At which biaxial strain in the (001) plane does the volume per atom of HfSnS4 (Cmmm) reach 22.52 Å³, within 0.03 Å³? This is answered here by calculations with MACE-MPA-0 in MACE. For reference, the available settings are -2.4, -1.6, -0.8 and 0 %, and no others.

We begin at 0 %, which gives 22.98 Å³. The value so far is too high. Since stretching a crystal usually gives it more volume, the next run moves to -0.8 %, which gives 22.78 Å³. From the last two runs, a linear estimate gives roughly -1.84 %. The next run is at -1.6 %, the nearest available setting, with a result of 22.59 Å³. Since the change was in the right direction but too small, we continue to -2.4 %, which yields 22.42 Å³. No setting meets the target of 22.52 Å³. The neighbouring settings -2.4 % and -1.6 % give results on either side of it, and both fall outside the tolerance. Of these, -1.6 % comes closest at 22.59 Å³. Interpolating linearly, the target would be reached at about -1.93 %.